The goal: among 11 crystals of space group P4/nmm, find a maximum zone-centre phonon frequency without LO shift of 519 cm⁻¹. Within 10 cm⁻¹ is fine. The maximum zone-centre phonon frequency without LO shift comes from rev-vdW-DF2, run in VASP 6.6.1, candidate by candidate.

Earlier calculations gave the volume per atom for every candidate. The table lists them.

| candidate | volume per atom (Å³) |
|---|---|
| SnO | 17.9 |
| CdO | 14.0 |
| BaSnO2 | 19.8 |
| SnS | 25.2 |
| GePbO2 | 17.6 |
| GeSnS2 | 23.5 |
| GeO | 14.3 |
| BiBrO | 21.2 |
| MgAlSi | 18.1 |
| BaO | 20.7 |
| GeSnO2 | 16.0 |

Earlier results on crystals of space group P4/nmm tell us something. Volumes per atom and maximum zone-centre phonon frequencies without LO shift mostly move in opposite directions there. A larger volume per atom points to a lower maximum zone-centre phonon frequency without LO shift. That guides the search.

1. Start with BiBrO. It comes out at 450 cm⁻¹.
2. Too low. So next we want a smaller volume per atom. That's BaSnO2, at 19.8 Å³. It gives 398 cm⁻¹.
3. The rule of thumb didn't hold for BaSnO2. Its result is further from the target. The volume per atom alone doesn't decide it. We carry on. Since we are below the target, we move to a smaller volume per atom and try GeSnO2, with a volume per atom of 16.0 Å³. This gives 523 cm⁻¹.

This crystal fits. The search ends here.